The question is which of 8 crystals of space group R-3 that contain oxygen has a minimum direct gap of 5.253 eV, within 0.100 eV. The minimum direct gap is calculated with PBE+U in SIESTA 5.4.2, one candidate at a time.

For each candidate, the volume per atom is known from earlier work. The table lists them.

```
candidate	volume per atom (Å³)
Li2TaNbO6	10.92
Li2NbBiO6	11.93
Li2NbVO6	10.18
ZnGeO3	10.44
MgGeO3	10.32
Li8TiO6	8.68
TiRuO3	10.74
Li8HfO6	9.19
```

Among crystals of space group R-3 that contain oxygen, a larger volume per atom has mostly gone together with a smaller minimum direct gap in earlier results, and we can use that to pick candidates. First up is TiRuO3, with a minimum direct gap of 0.592 eV. That is too low, so the next candidate should have a smaller volume per atom: Li8HfO6, with 9.19 Å³. It gives 5.311 eV. So this crystal is the one, found after two runs.